# ZnNiCu2 (P4/mmm): density against strain along [001] under uniaxial stress

The goal is a density of 9.178 g/cm³ for ZnNiCu2 (P4/mmm), within 0.007 g/cm³. The setting varied is the strain along [001] under uniaxial stress. Calculations use PBEsol in VASP. The available settings are limited to -3, -1.5, 0, +1.5 and +3 %.

A first calculation is made at 0 %. It returns 9.117 g/cm³. The value so far is too low. Since stretching a crystal usually lowers its density, the next setting is taken from the side this points to. That setting is -1.5 %. It gives 9.149 g/cm³.

A straight line through the last two runs reaches the target at about -2.9 %. The nearest available setting is -3 %. The run at -3 % gives 9.175 g/cm³. The target of 9.178 g/cm³ is reached within the tolerance. The search stops after three runs.